To find the crystal among 12 crystals that contain oxygen whose longitudinal speed of sound is 3.000 km/s, within 0.100 km/s, the candidates were calculated one by one with UPET 0.3.1 at the PET-OMAD-S level.

For each candidate, the mean atomic mass is already known, as shown in the table below.

```
candidate          structure  mean atomic mass (u)
MgTa2O6                 C2/m                    54
Na8SeO3                Pm-3m                    26
SiO2                  rutile                    20
W3GeO8                  Immm                    63
SrZrO3      cubic perovskite                    45
GeO2                I4_1/amd                    35
HfO2                I4_1/amd                    70
Pb3As2O8                  C2                    69
Li2TiWO6                  R3                    34
In2CoAg3O6              C2/m                    59
Li7SbO6                   R3                    19
CaCdO2                P4/mmm                    46
```

Among crystals that contain oxygen, previous results suggest that when the mean atomic mass is higher, the longitudinal speed of sound is mostly lower, so this relation was used to select candidates. I started with CaCdO2, and its longitudinal speed of sound comes out as 5.982 km/s. The result is too high, which points to a higher mean atomic mass. The next candidate is therefore Pb3As2O8, with a mean atomic mass of 69 u, and it gives 2.941 km/s. This meets the target of 3.000 km/s within the tolerance, so the search ends with this crystal after two runs.